Using HISS+SOC in the unnamed code, we look for the share of Ca replaced by Cd at which CaF2 (fluorite) reaches a mean nearest-neighbour distance of 2.3320 Å, allowing 0.0010 Å either way. Runs can only be done at the following settings: 0, 25, 50, 75 and 100 %.

We start at 75 % and get 2.3380 Å. That is too high, and from one run we cannot tell which way to go, so the second run is at 25 %. It gives 2.3487 Å.

Since that went the wrong way, the next run is at 100 %, on the opposite side. It gives 2.3325 Å. With that, the result is inside the tolerance and no further runs are needed.